At which biaxial strain in the (001) plane does the minimum direct gap of Si3Ge3N8 (Cc) come to 2.98 eV, within 0.03 eV? This is determined with PBE in the unnamed plane-wave code. The accessible settings are limited to -0.75, 0, +0.75 and +1.5 %.

At 0 %, the first run yields 3.15 eV. The result is above the target. To find the direction, a second run is made at -0.75 %, which gives 3.30 eV. A linear estimate from the last two runs puts the target at about +0.85 %. The nearest setting available is +0.75 %, which gives 2.97 eV. This is within tolerance of the target, and the search ends.